For AlGaSbAs (R3m), we seek the pressure giving a minimum direct gap of 0.41 eV, with a tolerance of 0.01 eV, from PBE calculations carried out in VASP 6.6.1. Calculations are available only at 0, 1, 2 and 3 GPa.

A first run at 0 GPa returns 0.24 eV. Starting from an extreme setting, the first run fell short of the target. With one side of the range excluded, 1 GPa was chosen next and gave 0.32 eV. From the last two runs, a linear estimate puts the target at about 2.1 GPa. The closest available setting is 2 GPa, which gives 0.39 eV. The last step moved in the right direction but not far enough, so the next run is at 3 GPa, further on. It gives 0.45 eV. The search ends unsuccessfully: 2 GPa and 3 GPa are neighbours whose results enclose 0.41 eV, yet both miss the tolerance. Interpolating linearly gives about 2.3 GPa. Of the two, 2 GPa is closer, at 0.39 eV.